The aim is to find the biaxial strain in the (0001) plane at which AlAuO2 (P6_3/mmc) has a strain normal to the plane of 0.225 %, within 0.040 %. The strain normal to the plane is calculated with PBEsol in GPAW. The available settings are limited to -1, -0.5, +0.5 and +1 %.

We start at −1 %, which gives 0.418 %. Given that a crystal that is stretched in a plane usually gets thinner across it and that the present value is too high, the next run uses −0.5 %. Its result is 0.210 %. The result lies within the tolerance, so the search stops here. Exactly 0.225 % would require about −0.536 %, as interpolation between the runs shows.